## A search of crystals of four elements for a target longitudinal speed of sound

This section shows how to search a set of 13 crystals of four elements for a longitudinal speed of sound of 7.15 km/s, within 0.10 km/s. The longitudinal speed of sound of each candidate is calculated in turn with PET-OMat-S in UPET. The following table lists the known mean atomic mass of each crystal.

```
candidate            mean atomic mass (u)
Sc3GaInN5 (Cm)                       38.9
MnFe2Ni8Pd (P4mm)                    61.9
K2ZrWO6 (P4/mmm)                     44.9
TiTa5C3N3 (Imm2)                     85.9
AlPbAsSe (P4/mmm)                    97.0
Mg2GeSnN4 (Pc)                       37.0
LiV2AgO4 (P2/m)                      35.1
ZrPt2SnS8 (C2/m)                     71.4
Al2Ga2Sb3P (Cmm2)                    73.7
YFeNiSi2 (I-4m2)                     51.9
Ti4Co4NiRu (P4/mmm)                  58.7
Cs3K9In2As6 (Pm)                     71.5
Cd2HgSe2S (P3m1)                    102.6
```

Among crystals of four elements, a higher mean atomic mass has mostly gone together with a lower longitudinal speed of sound in earlier results. This helps us decide which candidate to try next. Our starting candidate is Ti4Co4NiRu, whose longitudinal speed of sound is found to be 6.01 km/s. Because this is too low, the next run is for Sc3GaInN5, a crystal with a lower mean atomic mass (38.9 u). It yields 7.65 km/s. If we draw a straight line through the last two results, we expect the target near a mean atomic mass of 44.9 u. The closest remaining crystal is K2ZrWO6 (44.9 u), which yields 7.08 km/s. This is the crystal we were looking for, and the search ends here after three runs.